I want to find, among 13 crystals of two elements, one with an effective hole mass of 1.3 mₑ, within 0.1 mₑ. I compute the candidates one after another with PBEsol in VASP 6.6.1.

Earlier calculations give the following band gap for the candidates.

```
candidate     structure  band gap (eV)
Ga2O3            Cmc2_1           2.51
AgCl           wurtzite           1.04
CaTe          rock salt           1.35
SiO2           P4_12_12           5.55
Si3Ge11             R3m           0.34
Lu2Se3             R-3c           1.80
Li2O       antifluorite           4.86
Si4Ge              R-3m           0.43
CaSe          rock salt           1.88
CdP2             I4_122           0.67
In2S3                Cc           1.55
MgTe          rock salt           0.43
Sn3As4            P-43m           0.45
```

For crystals of two elements, earlier results show the band gap and the effective hole mass mostly rising together: a larger band gap, a larger effective hole mass. I choose the candidates with this in mind.

My first calculation is for CaSe. It gives 0.4 mₑ.

Since the result falls short of the target, I choose Li2O, with a larger band gap of 4.86 eV. It yields 1.3 mₑ.

This is the crystal sought. The search is complete.